Which of 8 crystals of space group P2/m that contain oxygen has a band gap of 2.594 eV, within 0.100 eV? We answer this by calculating the band gap with HSE06@PBE in GPAW, one candidate after the other. The relaxation of the structures was carried out with PBE+D3(BJ), before the calculations reported here. Each candidate's mean atomic mass is known in advance. The values are:

```
candidate  mean atomic mass (u)
InAgH4O4                  29.07
CaCdH4O4                  22.05
LiGaH4O4                  14.47
AgAsH4O4                  25.08
AgSbH4O4                  29.77
YAgH4O4                   26.48
GaAgH4O4                  24.56
MgZnH4O4                  15.77
```

Among crystals of space group P2/m that contain oxygen, a higher mean atomic mass has mostly gone with a smaller band gap in earlier results, and the search uses this to choose the next candidate.

1. First up is MgZnH4O4, with a result of 5.064 eV.
2. The result is above the target. We move to a crystal with a higher mean atomic mass, AgAsH4O4 at 25.08 u, and obtain 2.373 eV.
3. A straight line through the last two results puts the target at a mean atomic mass of about 24.32 u. Of the candidates left, GaAgH4O4 comes nearest (24.56 u), and it gives 2.645 eV.

That settles it after three runs: this crystal is the one we were looking for.